At what pressure does the density of In3Ag2 (C2/m) reach 8.67 g/cm³, within 0.01 g/cm³? Calculations with r2SCAN in the unnamed plane-wave code answer this. The choice of setting is limited to 0, 0.5, 1 and 2 GPa.

The first run, at 0 GPa, gives 8.52 g/cm³. The value so far is too low. Since pressure raises the density, the next setting is 0.5 GPa. It gives 8.59 g/cm³. A straight line through the last two runs reaches the target near 1.07 GPa. The nearest available setting is 1 GPa, which gives 8.66 g/cm³. That is within the tolerance, so no further run is needed. Total: three runs.